Matching a target substitution energy within antimony-doped crystals that contain sulfur

The question is which of 13 antimony-doped crystals that contain sulfur has a substitution energy of 0.5 eV, within 0.1 eV. The substitution energy is calculated with PBE+D3(BJ) in GPAW, one candidate at a time. Earlier calculations have already provided the change in volume per atom of every candidate, summarised in the table that follows.

| candidate | crystal structure | defect | change in volume (%) |
|---|---|---|---|
| TiMoSe2S2 | P-6m2 | Sb-doped, cell of 24 atoms | 3.065 |
| GaIn3Se3S | P3m1 | Sb-doped, cell of 32 atoms | 0.797 |
| Sn3Se4S2 | P3m1 | Sb-doped, cell of 36 atoms | -0.230 |
| TiMoSeS3 | P3m1 | Sb-doped, cell of 24 atoms | 2.497 |
| NbW3S8 | P-6m2 | Sb-doped, cell of 36 atoms | 1.529 |
| WMo3S8 | P-6m2 | Sb-doped, cell of 48 atoms | 1.597 |
| GeSnS4 | P3m1 | Sb-doped, cell of 24 atoms | -0.120 |
| Mo2TeS3 | P-6m2 | Sb-doped, cell of 36 atoms | -0.569 |
| Ge2Se3S | P3m1 | Sb-doped, cell of 24 atoms | 1.826 |
| MoTeS | P6_3mc | Sb-doped, cell of 24 atoms | 3.513 |
| MoSeS | P-3m1 | Sb-doped, cell of 36 atoms | 0.872 |
| W3MoS8 | Pmm2 | Sb-doped, cell of 24 atoms | 2.368 |
| WMoTeS3 | P3m1 | Sb-doped, cell of 36 atoms | 2.041 |

Earlier results for antimony-doped crystals that contain sulfur show that those with a larger change in volume per atom mostly have a higher substitution energy, and this guides the choice of candidates.

The crystal Sb-doped GaIn3Se3S comes first, and its substitution energy turns out to be 1.7 eV.

That is too high, so a crystal with a smaller change in volume per atom is chosen next: Sb-doped Sn3Se4S2, whose change in volume per atom is -0.230 %. It gives 0.7 eV.

The last two results, taken on a straight line, point to a change in volume per atom of about -0.435 %, so Sb-doped Mo2TeS3 is chosen, whose change in volume per atom of -0.569 % is closest among those left. It gives 0.5 eV.

This meets the target of 0.5 eV within the tolerance, so this crystal is the match, after three runs.